Aim: find the biaxial strain in the (010) plane at which the strain normal to the plane of Pd2TeSe3 (Pc) reaches -0.846 %, within 0.200 %. Calculations with rev-vdW-DF2 in VASP answer this. Runs are possible only at -1.5, -0.75, +0.75 and +1.5 %.

First run at -1.5 %. Result: 2.028 %. The value so far is too high. Since a crystal that is stretched in a plane usually gets thinner across it, the next setting is -0.75 %. It gives 0.953 %.

Drawing a straight line through the last two results points to about +0.51 %. The next run is at +0.75 %, the nearest possible. It gives -0.857 %. The result is close enough to the target. No further run is needed.